The target is a longitudinal speed of sound of 3.5 km/s for Li3Sb (Fm-3m), within 0.1 km/s. The corresponding share of Sb replaced by Bi is located by a sequence of PET-OMAD-S calculations in UPET 0.3.1. Only the settings 0, 33.3, 66.7 and 100 % are accessible to the calculations.

The first run, at 33.3 %, gives 3.8 km/s. The first result lies above the target, but the direction in which to proceed cannot be inferred from one run. At 100 %, the value is 3.2 km/s.

From a linear estimate based on the last two runs, the target lies at about 67 %. The next run is therefore made at 66.7 %, the nearest available setting, and gives 3.5 km/s. Since this is within the tolerance, the search terminates here, having required three runs.